Using PBEsol in VASP, the pressure was adjusted from run to run to bring the density of In5Cu6Ag (P3m1) to 8.724 g/cm³, within 0.040 g/cm³. The available settings are limited to 0, 2, 4 and 8 GPa.

The search begins at 8 GPa, which yields 9.263 g/cm³. The current value is too high, and pressure raises the density. The search therefore continued with 2 GPa, which produced 8.743 g/cm³. The value is accepted, being within the tolerance, and the search ends.